**Selecting from crystals that contain lithium by Grüneisen parameter**

Among 9 crystals that contain lithium, a crystal with a Grüneisen parameter of 1.77, within 0.02, was sought. Candidates were calculated one after another with LDA in VASP.

Before the search, the bulk modulus of every candidate was available from earlier work, and these values were tabulated as follows.

```json
[
  {"candidate": "LiAlCu2 (Heusler)", "bulk modulus (GPa)": 106.64},
  {"candidate": "Li2MgTl (Heusler)", "bulk modulus (GPa)": 34.57},
  {"candidate": "Li2Te (antifluorite)", "bulk modulus (GPa)": 29.57},
  {"candidate": "LiGa2Ir (Heusler)", "bulk modulus (GPa)": 150.21},
  {"candidate": "Li2PdSb (F-43m)", "bulk modulus (GPa)": 83.25},
  {"candidate": "LiCl (rock salt)", "bulk modulus (GPa)": 41.03},
  {"candidate": "LiAlAg2 (Heusler)", "bulk modulus (GPa)": 96.34},
  {"candidate": "Li2MgIn (Heusler)", "bulk modulus (GPa)": 36.73},
  {"candidate": "LiAlAu2 (Heusler)", "bulk modulus (GPa)": 124.21}
]
```

The choice was guided by earlier results for crystals that contain lithium, in which a higher bulk modulus mostly went with a larger Grüneisen parameter. The calculation for Li2Te, the first candidate, gave 1.16. To bring the value up, the search moved to a higher bulk modulus: LiAlCu2, with 106.64 GPa, gave 1.76. The search therefore ended with this crystal, which came within the tolerance of the target.